### Finding the strain along [001] under uniaxial stress at which PtMo (Pmma) reaches a set density

At which strain along [001] under uniaxial stress does the density of PtMo (Pmma) reach 16.01 g/cm³, within 0.01 g/cm³? We answer this with r2SCAN calculations in VASP 6.6.1. Only the settings -1, -0.5, 0, +0.5 and +1 % are available, so the search is limited to these values.

Run one is at -0.5 %. It gives 15.97 g/cm³. The current value is too low. From physics, stretching a crystal usually lowers its density. That points us to -1 %, and the run gives 16.01 g/cm³. This is within the tolerance, so the search ends here.